## The volume per atom across crystals that contain silicon and the choice of a candidate

In this protocol the volume per atom of 12 crystals that contain silicon is calculated one crystal after the other with HSE06 in VASP until one of them reaches 14.117 Å³ within 0.700 Å³. The table below gives the known mean atomic mass of all candidates.

| candidate | structure | mean atomic mass (u) |
|---|---|---|
| CaSiO3 | cubic perovskite | 23.23 |
| Cd4SiGeO8 | P2/m | 48.45 |
| CdAg2SiTe4 | I-4 | 108.33 |
| Si2GeO6 | C2 | 24.98 |
| Cd4SiGe3As4P4 | P1 | 69.95 |
| Si3Sn3N8 | C2 | 39.46 |
| Sr2SiO4 | I4/mmm | 38.19 |
| ZnSiSbP | I2_12_12_1 | 61.55 |
| Be2SiGeAsP3 | P1 | 35.82 |
| CdCu2SiTe4 | Ama2 | 97.25 |
| SnSiO4 | I-4 | 35.13 |
| ZnSiN2 | Pna2_1 | 30.37 |

The choice of candidate follows a trend seen in earlier results for crystals that contain silicon: where the mean atomic mass is higher, the volume per atom is mostly larger as well. The search starts with ZnSiN2, whose volume per atom is calculated to be 10.307 Å³. This is too low, so the next candidate should have a higher mean atomic mass. We choose Cd4SiGeO8, whose mean atomic mass is 48.45 u, and obtain 11.199 Å³. By a straight line through the last two results, the target lies near a mean atomic mass of 107.60 u. CdAg2SiTe4 comes closest among the rest (108.33 u) and gives 31.735 Å³. From the last two results on a straight line, the target lies at about 56.96 u in mean atomic mass. The run on ZnSiSbP (61.55 u) gives 23.028 Å³. With the target set at 14.117 Å³, the computed values and the rule behind the search indicate that the crystal sought should have a mean atomic mass somewhere between 48.45 u and 61.55 u. None of the untried candidates lies in that range, so the search ends after four runs. The result that came nearest was 11.199 Å³, obtained for Cd4SiGeO8.